### The elastic constant C11 of crystals of three elements: a screening study

We search 16 crystals of three elements for a crystal whose elastic constant C11 is 298 GPa to within 9 GPa. Each candidate is calculated separately with PET-OMAD-S+D3(BJ), using UPET 0.3.1.

The volume per atom of each candidate is known from earlier calculations and is listed in the table below.

```
candidate  structure  volume per atom (Å³)
Hf3Ge3N8         P-6                  14.3
BaNa2S2        P-3m1                  25.3
GaAlSb2        P-4m2                  27.9
Zn3Te2S         P3m1                  24.1
MgSnN2         I-42d                  13.7
BiSb3S6          R3m                  22.7
Zn4CdS5          R3m                  19.7
AlInO3           R3m                  10.8
AlB3P4         P-4m2                  13.1
MgGeN2         I-42d                  11.5
InPS4            I-4                  22.1
Si5PbC6         P3m1                  11.3
Mg2SeS         P-4m2                  23.5
MgZnSe2         P3m1                  23.4
HfSiC2           R3m                  12.8
Ti3Si3N8         P-6                  11.9
```

We can use a trend from earlier results for crystals of three elements: those with a larger volume per atom mostly show a lower elastic constant C11. AlB3P4 is the first candidate. Its result is 258 GPa. The result lies below the target, so we pick AlInO3, whose volume per atom of 10.8 Å³ is smaller. Its result is 303 GPa. The result is within the tolerance, so this is the crystal we were looking for.